At which share of Mo replaced by W does the shear modulus of Mo (bcc) come to 136.72 GPa, within a tolerance of 2.00 GPa? This is established through calculations with r2SCAN using the unnamed code. The set of permitted settings comprises 0, 25, 50, 75 and 100 % and nothing beyond these.

An initial calculation at 50 % yields 144.71 GPa.

The result lies above the target. Since one run alone does not show which way to go, a further calculation follows at 100 %. It yields 160.32 GPa.

Drawing a straight line through the two most recent runs gives an estimate of about 24 %. Of the available settings, 25 % lies nearest, and the run there gives 135.55 GPa.

The result is therefore close enough to the target of 136.72 GPa, and the search ends after three runs.